Selecting from crystals that contain cobalt by volume per atom

Our task is to find, among 16 crystals that contain cobalt, a crystal whose volume per atom is 10.797 Å³, within 0.200 Å³. Each candidate is calculated in turn with PET-OMat-S, using UPET. We start from the mean atomic mass of the candidates, known in advance and given in the following table.

\begin{tabular}{lrr}
\hline
candidate & structure & mean atomic mass (u) \\
\hline
Co3IrRu3 & P3m1 & 96.03 \\
Co6NiPd & Pmm2 & 64.84 \\
CoRh & Cmcm & 80.92 \\
MnFeCo3Ni3 & P4mm & 57.96 \\
ZrCo5RuGe6 & Cmm2 & 70.98 \\
Li4ZnIn2Co & R3m & 47.71 \\
Co5Si3Ge2 & P4/mmm & 52.42 \\
Fe5Co2PdPt2 & P4/mmm & 89.37 \\
LiCoPO4 & I-4 & 22.98 \\
Hf5CoSn3 & P6\_3/mcm & 145.28 \\
CrFeCo2P2 & P-62m & 47.94 \\
BeCo2Si & Heusler & 38.74 \\
Fe3Co & R-3m & 56.62 \\
LiCoNiGe & F-43m & 49.30 \\
Nb6Co7 & R-3m & 74.61 \\
CoAg & Cmmm & 83.40 \\
\hline
\end{tabular}

We let earlier results for crystals that contain cobalt guide the choice. In those, a higher mean atomic mass mostly came with a larger volume per atom.

The search opens with MnFeCo3Ni3. Its volume per atom is 11.110 Å³. This is too high, so we turn to a crystal with a lower mean atomic mass: Fe3Co, whose mean atomic mass is 56.62 u. It gives 10.660 Å³. The search is finished, since this crystal comes close enough to 10.797 Å³. It took two runs.